### The ionisation energy of films with (100) faces: a screening study

The search covers 10 films with (100) faces, with a target ionisation energy of 7.3 eV and a tolerance of 0.1 eV. The ionisation energy of one candidate at a time is calculated with PBEsol in GPAW. The table lists the mean nearest-neighbour distance of the candidates, as obtained in earlier calculations.

```
candidate        crystal structure    film  mean nearest-neighbour distance (Å)
RbTlO(100)                  P4/nmm  10.2 Å                               2.2830
GaInS2(100)                 Pmn2_1   5.7 Å                               2.3503
ZrO2(100)                   Pca2_1  10.5 Å                               2.0217
Cs5Br4Cl(100)                 I4/m  11.3 Å                               3.4474
PtF4(100)                     Fdd2  13.9 Å                               1.9037
TaBiTe4(100)                Pmn2_1   3.9 Å                               2.6679
AlGa2SbAs2(100)             Pmn2_1   4.1 Å                               2.4475
Zn2SeS(100)                 Pmn2_1   3.9 Å                               2.2740
HfSiO4(100)                P-42_1m   6.7 Å                               1.7107
BaTe3(100)                 P-42_1m   7.9 Å                               3.1007
```

Earlier results for films with (100) faces show that a larger mean nearest-neighbour distance mostly comes with a lower ionisation energy. This trend guides the choice of candidates.

First, AlGa2SbAs2(100) is calculated. Its ionisation energy is 5.2 eV.

Too low. Moving to a smaller mean nearest-neighbour distance, the next candidate is HfSiO4(100) (1.7107 Å), with a result of 7.9 eV.

The linear estimate from the last two results is a mean nearest-neighbour distance of about 1.8744 Å. PtF4(100), with 1.9037 Å, is the nearest remaining candidate. Its result is 8.6 eV.

Contrary to expectation, PtF4(100) gave a result further from the target, so the mean nearest-neighbour distance is not the sole determinant. The search proceeds. With the result too high, the search turns to a larger mean nearest-neighbour distance. GaInS2(100), with 2.3503 Å, gives 5.7 eV.

A linear estimate based on the last two results points to a mean nearest-neighbour distance of about 2.1039 Å, and ZrO2(100), the nearest remaining candidate at 2.0217 Å, yields 7.3 eV.

The search ends here, since this crystal meets the target within the tolerance.